This search looks for the share of Cl replaced by I that brings the density of CsSrCl3 (P1) to 3.60 g/cm³ within 0.04 g/cm³. All runs use PBE in VASP. For now, the runs are limited to the settings 0, 33.3, 66.7 and 100 %.

A first run at 0 % comes out at 2.89 g/cm³. Too low at the extreme setting means the remaining settings are all on one side. The next run uses 66.7 % and returns 3.49 g/cm³. Since the value moved the right way but fell short, 100 % is tried next, with a result of 3.63 g/cm³. With this result inside the tolerance, no further runs are needed.